## Picking one of the crystals of three elements by its minimum direct gap

I looked for a crystal among 11 crystals of three elements whose minimum direct gap is 9.19 eV to within 0.20 eV, computing one at a time with HSE06 in VASP 6.6.1. Geometries come from an earlier relaxation with PBEsol.

The mean atomic mass is already known for each candidate:

| candidate | mean atomic mass (u) |
|---|---|
| MgTa2O6 (C2/m) | 54 |
| Cs2GeCl6 (Fm-3m) | 61 |
| SnPb2Se3 (P-3m1) | 128 |
| Sc3InO6 (Cm) | 35 |
| Sn3Se2S (P-3m1) | 91 |
| K5AgSe3 (P-62m) | 60 |
| ZnGa2O4 (spinel) | 38 |
| BeSO4 (I-4) | 18 |
| TiSiO4 (I-4m2) | 23 |
| HfSnO4 (Cmmm) | 60 |
| LaAlP2 (P3m1) | 57 |

Earlier results for crystals of three elements show that a higher mean atomic mass mostly goes with a smaller minimum direct gap, which guides the choice here.

LaAlP2 goes first and gives a minimum direct gap of 1.58 eV. Too low. A lower mean atomic mass should help, so the next candidate is BeSO4, with a mean atomic mass of 18 u. It gives 9.21 eV. That is the one, so no further candidates need to be checked.